From 8 crystals that contain hafnium, a crystal is to be identified whose band gap is 1.534 eV, within 0.100 eV. The band gap is obtained one candidate at a time from PW91 calculations in ABINIT 10.8.3. The crystal structures had been relaxed with PBE before these calculations. For each candidate, the already known mean atomic mass is listed below.

```
candidate	mean atomic mass (u)
Hf3Si3N8 (R3)	52
BaSc2HfO6 (P4/mmm)	50
CaSc2HfO6 (P4/mmm)	40
Sc2HfPbO6 (P4/mmm)	57
SrSc2HfO6 (P4/mmm)	45
HfTiSi4 (F222)	56
HfTiO4 (Pnc2)	48
HfSi2 (Fddd)	78
```

Among crystals that contain hafnium, the band gap has in earlier results mostly fallen as the mean atomic mass rises, and the search is guided accordingly.

1. For Sc2HfPbO6, the first candidate, the calculation gives 0.894 eV.
2. As the value falls short of the target, the next candidate should have a lower mean atomic mass. This is BaSc2HfO6, at 50 u, which gives 1.576 eV.

The search is thus complete: this crystal meets the requirement within the tolerance.